For GaP (zinc blende), the biaxial strain in the (111) plane required for a band gap of 2.414 eV within 0.020 eV is located by successive GLLB-SC runs in GPAW. All structures had been relaxed with PBEsol prior to these calculations. Calculations are available only at the following settings: -3, -2, -1 and 0 %.

An initial run at 0 % gives 2.526 eV. With the first result, obtained at the end of the range, exceeding the target, the remaining candidates all lie on one side. -1 % follows and yields 2.412 eV. As this is within tolerance of the target value, no further runs are needed. By interpolation, the setting for a value of exactly 2.414 eV is approximately -0.98 %.